Using CP2K with PBE, we search for the biaxial strain in the (001) plane that brings the in-plane stress of GaBAs2 (P-4m2) to 3.748 GPa within 0.400 GPa. Only the settings -2.4, -1.2, +1.2 and +2.4 % are admissible for the calculations.

The search begins at −2.4 %, with a result of −4.461 GPa. −1.2 % is chosen next because the value is too low and more stretching needs more tensile stress. This run gives −2.135 GPa.

The result moved toward the target without reaching it. A run further on, at +2.4 %, returns 3.652 GPa. The result is close enough to the target of 3.748 GPa, so no further runs are needed.